We search 10 crystals with the half-Heusler structure for a shear modulus of 44.3 GPa, within 2.0 GPa. Candidates are calculated one by one with PBEsol in Quantum ESPRESSO 7.5. The table below shows the mean nearest-neighbour distance of each candidate, as found in earlier calculations.

| candidate | mean nearest-neighbour distance (Å) |
|---|---|
| BaSrSn | 3.5155 |
| TiNiSi | 2.3886 |
| LiInSi | 2.6818 |
| PdRuGe | 2.4774 |
| LiMgP | 2.5847 |
| HfRhAs | 2.6085 |
| TaIrSi | 2.5525 |
| ZrPtSi | 2.6269 |
| ScNiBi | 2.6713 |
| HfPtGe | 2.6468 |

Earlier results for crystals with the half-Heusler structure link the two properties: a larger mean nearest-neighbour distance usually means a lower shear modulus. We use this to choose.

1. First comes HfPtGe, with a result of 65.7 GPa.
2. That is too high. So we take a crystal with a larger mean nearest-neighbour distance: LiInSi, at 2.6818 Å. It gives 43.9 GPa.

This crystal fits. No further candidate is needed.